Search over 12 crystals that contain cadmium for an elastic constant C33 of 116.20 GPa, to within 3.00 GPa. Calculations: PET-MAD-S 1.6 in UPET, one crystal at a time. Table of volumes per atom for the candidates, taken from earlier calculations:

```
candidate    structure  volume per atom (Å³)
BaCd2Sb2         P-3m1                  32.7
CdPtAs2            R3m                  24.4
CaCd2Sb2         P-3m1                  28.9
CdSnSb2          I-42d                  34.9
MgZn2Cd3S6        P3m1                  22.9
Zn3CdTe4          P3m1                  30.1
Cd3Hg2SeS4         R3m                  26.3
Cd2SeS            P3m1                  27.0
MgCd4S5            I-4                  24.8
CdHgC2N4          R-3m                  13.6
ZnCdTe2          P-4m2                  31.7
Be2Cd2HgSe5       P3m1                  24.1
```

In earlier results for crystals that contain cadmium, a lower elastic constant C33 was mostly found together with a larger volume per atom. This steers the choice.

Run 1: ZnCdTe2, with an elastic constant C33 of 60.63 GPa. The value is too low, so the next pick has a smaller volume per atom. MgCd4S5, with 24.8 Å³, gives 72.01 GPa. Going to a smaller volume per atom because the value is too low: MgZn2Cd3S6, volume per atom 22.9 Å³, result 115.20 GPa. This is the crystal sought (target 116.20 GPa). Search stopped after three runs.